The goal is to find the thickness of a film with (10-10) faces at which the minimum direct gap for CdSe (wurtzite) comes to 1.7 eV, within 0.1 eV. I ran PBEsol calculations in GPAW 26.7.0 at several settings. Runs are limited to 3.7, 7.5, 11.2 and 14.9 Å, and no other settings are available.

Starting at 14.9 Å, the result is 1.0 eV. That first value was too low, and because it came from the setting at the edge of the range, there's just one direction left to try. 11.2 Å came next and gave 1.1 eV.

Right direction, not enough distance. Going further to 3.7 Å gives 1.7 eV. Good enough, as it's inside the tolerance, and the search ends there.